**Share of P replaced by Nb as a means of setting the lattice parameter c of KAg2PS4 (I-42m)**

At which share of P replaced by Nb does the lattice parameter c of KAg2PS4 (I-42m) attain 9.0032 Å, within a tolerance of 0.0400 Å? This question is addressed by PBE calculations in VASP. The available runs are restricted to settings of 0, 33.3, 66.7 and 100 %.

At 0 %, the first result is 8.5709 Å.
A result that is too low at the outermost setting leaves only one direction open. The subsequent run therefore used 66.7 %, for which the value was 9.0162 Å.
This value lies within the tolerance, and the search therefore ends after two runs.
The interpolated setting for exactly 9.0032 Å is approximately 64.8 %.